Finding the share of Si replaced by C that gives Si3Ge4Sn3 (R3m) the wanted lattice parameter c

We want the share of Si replaced by C that brings the lattice parameter c of Si3Ge4Sn3 (R3m) to 16.883 Å, allowing 0.060 Å either way. Calculations with PBEsol in GPAW settle this. The settings we can compute are limited to 0, 16.7, 50, 83.3 and 100 %.

We start at 83.3 %, which gives 15.977 Å. The value is too low. With a single run we cannot yet tell the direction, so the next run is at 100 %, which gives 15.859 Å. That moved away from the target. The next run is at 50 %, on the other side, and gives 16.386 Å. A linear estimate based on the last two runs gives about 3 %. The closest available choice is 0 %, which yields 17.140 Å. Following a straight line through the last two runs, the target falls at about 17 %. So the next run is at 16.7 %, the nearest available setting, giving 16.873 Å. This meets the target of 16.883 Å within the tolerance, so no further runs are needed.